The in-plane stress of ZrSi2O6 (C222) is to reach −2.29 GPa, within 0.20 GPa, by choice of the biaxial strain in the (001) plane. Runs use SevenNet-0 in SevenNet. Calculations can be run at -2.4, -1.2, +1.2 and +2.4 % only.

First run at −1.2 %: −1.12 GPa. The value so far is too high. Since more stretching needs more tensile stress, the next run uses −2.4 %, which gives −2.26 GPa. The result is within the tolerance, and the search stops.